This search looks for the strain along [0001] under uniaxial stress at which the minimum direct gap of BN (wurtzite) hits 7.39 eV to within 0.04 eV, using PBEsol as implemented in Elk. Calculations can be done at 0, +1, +2 and +3 %, and at no other setting.

At +1 % the result is 8.15 eV. That is too high, and a single run does not tell us which way to go, so we make a second run at +2 %. It gives 7.78 eV. Drawing a straight line through the last two points puts the target near +3.1 %. So we go to +3 %, which gives 7.38 eV. That meets the target of 7.39 eV within the tolerance, so no further runs are needed.